This part of the data set asks at which share of Sb replaced by P the Debye temperature of InSb (zinc blende) reaches 202.8 K, within 5.0 K. The answer comes from calculations with MACE-MPA-0+D3(BJ) in MACE. The settings covered by the runs are 0, 25, 50, 75 and 100 %. No other settings can be checked with this data.

The search starts at 0 %, where the result is 177.1 K. The search started at one end of the available settings. That first value is too low, so the remaining candidates all lie on one side, and 25 % comes next. Its result is 186.7 K. A linear estimate from the last two runs gives about 67 %. The next run is therefore at 75 %, the nearest available setting, and the result is 237.9 K. From a straight line through the last two points, the target lies at about 41 %. The run at 50 %, which is closest to that, gives 201.2 K. The result is within the tolerance, so the search stops here.